The question here is what biaxial strain in the (100) plane brings the density of CoPtSiGe (Pm) to 10.38 g/cm³, within 0.03 g/cm³. Runs with PET-OMAD-S in UPET 0.3.1 are used to find it. The data set contains runs for -1.5, 0, +1.5 and +3 %, and for no other settings.

At +1.5 %, the first calculation gives 10.57 g/cm³. So far the value is too high. It is known that stretching a crystal usually lowers its density. This points to +3 % as the next setting, and the run there gives 10.38 g/cm³. This is within the tolerance, so the search ends at +3 % with 10.38 g/cm³, after two runs in total.